For SiC (P6_3mc), which biaxial strain in the (0001) plane gives an in-plane stress of -9.84 GPa, within 0.90 GPa? Each run is a PBE calculation in VASP 6.6.1. The calculations can be done at -1.5, -0.75, +0.75 and +1.5 % and at no other setting.

At +1.5 %, the first run gives 8.13 GPa. Because more stretching needs more tensile stress and the current value is too high, the next setting to try is -0.75 %. This yields -4.48 GPa. A straight line through the last two runs reaches the target at about -1.71 %. The nearest available setting is -1.5 %. It gives -9.25 GPa. That meets the tolerance, and the search stops after three runs.